This section searches 10 films with (100) faces that contain oxygen for an electron affinity of 4.89 eV within 0.20 eV, calculating one candidate after another with PW91 in SIESTA 5.4.2. All calculations use structures previously relaxed with PBEsol. For each candidate, the band gap is available from earlier calculations. The values are these:

```
candidate       crystal structure    film  band gap (eV)
HfSnO4(100)                  Cmmm  13.6 Å           1.46
SrZrO3(100)                  Pnma   8.7 Å           3.56
ZrO2(100)                P4_2/nmc   7.2 Å           3.42
MgZnO2(100)                Pmn2_1   4.9 Å           2.42
Ga2O3(100)                   C2/m  17.9 Å           2.18
YAlO3(100)                   Pnma  10.7 Å           3.63
Sr2ZrHfO6(100)               I4/m   8.6 Å           3.84
LaTaSi2O8(100)              I-4m2   3.4 Å           1.66
In2O3(100)                   C2/m  17.4 Å           0.78
VSnO4(100)                   Cmmm   6.5 Å           0.49
```

Earlier results for films with (100) faces that contain oxygen show that those with a larger band gap mostly have a smaller electron affinity. This guides the choice of the next candidate.

1. MgZnO2(100) is calculated first. Its electron affinity is 3.17 eV.
2. Since the value lies below the target, In2O3(100) is chosen for its smaller band gap of 0.78 eV. It yields 5.63 eV.
3. A linear estimate gives about 1.27 eV for the band gap required. Among the candidates not yet calculated, HfSnO4(100) is closest at 1.46 eV. Its result is 6.04 eV.
4. The result for HfSnO4(100) moved away from the target, contrary to the rule of thumb, so the band gap does not determine the outcome alone. The search continues. Since the value lies above the target, Ga2O3(100) is chosen for its larger band gap of 2.18 eV. It yields 4.87 eV.

This crystal is the one sought, and the search ends after four runs.